So we have 12 crystals of space group Immm to pick from. Target shear modulus: 209 GPa, tolerance 6 GPa. Calculations are PET-MAD-S 1.6 in UPET, one crystal at a time. First, the mean nearest-neighbour distance of each candidate. These come from earlier calculations.

| candidate | mean nearest-neighbour distance (Å) |
|---|---|
| Hf2VCN2 | 2.198 |
| Hg2PbTeSe2 | 2.857 |
| NbVB4 | 1.958 |
| Sc2GaN3 | 2.165 |
| MgTiB4 | 1.972 |
| TiV2C3 | 2.085 |
| Ta3V2C5 | 2.157 |
| Sc2AlN3 | 2.114 |
| Ba3Al2Pb2 | 3.111 |
| Cd5Se4S | 2.792 |
| Zr2HfTi2N5 | 2.199 |
| Sc2InN3 | 2.243 |

In crystals of space group Immm, earlier results link the two the other way round. A larger mean nearest-neighbour distance mostly means a lower shear modulus. We let that steer the choice. For Ta3V2C5, the shear modulus is 161 GPa. That's our starting point. That's below the target. We go for a smaller mean nearest-neighbour distance: MgTiB4, with 1.972 Å. Result: 152 GPa. The rule of thumb didn't hold for MgTiB4. Its result is further from the target. The mean nearest-neighbour distance alone doesn't decide it. We carry on. Since the value falls short, we try NbVB4, whose mean nearest-neighbour distance is smaller at 1.958 Å. It gives 205 GPa. That does it. The value for NbVB4 is 205 GPa, within range of 209 GPa.